Finding the biaxial strain in the (100) plane that gives K3TaNb2O9 (Amm2) a chosen effective electron mass

At which biaxial strain in the (100) plane does the effective electron mass of K3TaNb2O9 (Amm2) reach 0.56 mₑ within 0.01 mₑ? Determined by calculations with r2SCAN in VASP. The available settings are limited to 0, +1.5, +3 and +4.5 %.

First run at 0 % gives 0.51 mₑ.

Since the first run, at an extreme setting, fell short, the remaining candidates all lie on one side. +1.5 % gives 0.56 mₑ. That matches 0.56 mₑ within tolerance, and the search stops here, after two runs.